Crystals of four elements: picking one by its bulk modulus

Which of these 9 crystals of four elements has a bulk modulus of 162.6 GPa, within 5.0 GPa? We find out by running MACE-MPA-0 in MACE 0.3.16 on one candidate at a time.

From earlier calculations we already have the volume per atom of each candidate, and we put them in a table.

```
candidate           volume per atom (Å³)
MgSc4ZnS8 (F-43m)                 21.476
MgPbTeSe (R3m)                    28.258
LaAl2SbO6 (P4/mmm)                10.934
EuCd2SbAs (P-3m1)                 27.842
SrCaFe4As4 (Cmmm)                 17.406
CaGeBP (P4/nmm)                   18.578
AlGa2In2As5 (Cm)                  25.905
Mg3Zn2HgO6 (C2)                   13.099
HfSiSn2O8 (P-1)                   10.422
```

If we look at earlier results for crystals of four elements, a larger volume per atom mostly comes with a lower bulk modulus. We choose the next candidate with that in mind. We begin with SrCaFe4As4 and get 80.6 GPa. Too low. We move to a smaller volume per atom and take HfSiSn2O8, whose volume per atom is 10.422 Å³. It gives 231.5 GPa. A straight line through the last two results aims at a volume per atom near 13.611 Å³. So we run Mg3Zn2HgO6, whose volume per atom of 13.099 Å³ is the closest left, and get 102.7 GPa. If we draw a straight line through the last two points, the target sits near a volume per atom of 11.854 Å³. The closest remaining candidate is LaAl2SbO6, at 10.934 Å³, and it gives 181.1 GPa. We stop the search at this point. Every result so far, read together with the search rule, points to a volume per atom from 10.934 Å³ to 13.099 Å³. None of the remaining candidates sits in that interval. Of everything we computed, LaAl2SbO6 comes closest with 181.1 GPa.